**Finding the biaxial strain in the (0001) plane that gives Ta2Nb2MoC5 (R-3m) a chosen density**

We want the density of Ta2Nb2MoC5 (R-3m) to come to 10.173 g/cm³, within 0.020 g/cm³, and ask which biaxial strain in the (0001) plane achieves this. The answer comes from PBE calculations in VASP 6.6.1. Only the settings 0, +1, +2 and +3 % are open to calculation, and no values in between can be tried.

The first run, at 0 %, gives 10.553 g/cm³. So far the value is too high. Physics gives a clear hint here: stretching a crystal usually lowers its density. Following that hint, we move to +2 % and obtain 10.299 g/cm³. Drawing a straight line through the last two results, we expect the target at roughly +3.0 %. We run at +3 %, the closest available setting, and obtain 10.179 g/cm³. This meets the tolerance, and no further runs are needed.